# Identification of a crystal with a specified density among crystals of space group R3

For 13 crystals of space group R3, the task is to find one whose density equals 4.78 g/cm³ within 0.10 g/cm³, by calculating the density of single candidates in MACE 0.3.16 with MACE-MPA-0.

The candidates and their previously known mean atomic masses are as follows.

```
candidate   mean atomic mass (u)
MgZn5S6                    45.30
SrHfFe2O6                  47.38
LuGaO3                     58.54
ZrSi5Ge2C4                 35.41
FeNi2PO6                   30.02
TiCoNiSnO6                 38.02
MgZnSn2O6                  42.31
FeNi2AsO6                  34.41
Mg2ZrTiO6                  28.37
ScAl2GaS6                  36.10
Ni4Sb3S5                   63.36
Mg2Zn3CdO6                 37.76
Al8AsP7                    31.72
```

In earlier results for crystals of space group R3, the mean atomic mass and the density mostly rise together: a higher mean atomic mass goes with a higher density. This trend is used in selecting the next candidate.

ZrSi5Ge2C4 was calculated first and yielded 4.19 g/cm³.

As the last result is too low, TiCoNiSnO6, with a higher mean atomic mass (38.02 u), was calculated next and gave 5.69 g/cm³.

A straight line through the last two results put the target at a mean atomic mass of about 36.44 u. Of the remaining candidates, ScAl2GaS6 came nearest (36.10 u) and gave 3.20 g/cm³.

To bring the value up, the next pick had a higher mean atomic mass. It was Mg2Zn3CdO6, whose mean atomic mass was 37.76 u, and the result was 4.83 g/cm³.

The result lies within the tolerance, and the crystal is taken as the one that was looked for.